# Biaxial strain in the (0001) plane as a control parameter for the band gap of Sn3SeS5 (P3m1)

The aim was to identify the biaxial strain in the (0001) plane at which Sn3SeS5 (P3m1) has a band gap of 1.38 eV, within 0.01 eV. To this end, HSE06@PBE calculations were carried out with GPAW. The atomic positions and cell parameters had been optimized with PBE+D3(BJ) before these calculations were performed. No runs are possible at settings other than -2.25, -1.5, -0.75 and 0 %.

The search was started at 0 %, where 1.44 eV was found.

The first run sat at the edge of the available settings and exceeded the target. The search therefore moved inward to -1.5 %, where the result was 1.31 eV.

A linear estimate based on the last two results places the target near -0.69 %. The closest available setting is -0.75 %, at which 1.38 eV was obtained.

With this value, the target is reproduced within the tolerance, and the search was terminated.